### Lattice parameter c of AlGaIn2S6 (P-6m2) and the pressure required for a given value

The task is to find the pressure at which AlGaIn2S6 (P-6m2) has a lattice parameter c of 15.2669 Å, to within 0.0060 Å. The answer is sought through PBEsol calculations in the unnamed plane-wave code. The available runs are limited to the settings 0, 0.5, 1, 1.5 and 2 GPa.

The first calculation, at 1.5 GPa, yields 15.2053 Å. Given that pressure usually shortens the lattice parameters, a value that is too low points towards 0.5 GPa. The run at that setting gives 15.2629 Å. That result lies within the tolerance, and the search is complete.